## Tuning the pressure of In (fcc) by volume per atom

Question: at which volume per atom does the pressure of In (fcc) reach 3.9 GPa, within 0.3 GPa? Answered by calculations with BLYP in VASP. Given: calculations can be carried out at 27.35, 28.594, 29.837, 31.08, 32.323, 33.566 and 34.81 Å³ and at no intermediate or further setting.

First run, at 34.81 Å³: −1.9 GPa. The value is too low. Given that a smaller volume means a higher pressure, the appropriate next setting is 31.08 Å³. The run with 31.08 Å³ gives 0.0 GPa. Continuing in the same direction, to 29.837 Å³: 1.0 GPa. Estimate (straight line, last two runs): 26.2 Å³. Available setting closest to it: 27.35 Å³, with 4.0 GPa. The target is 3.9 GPa, and this result is within the tolerance. Total: four runs.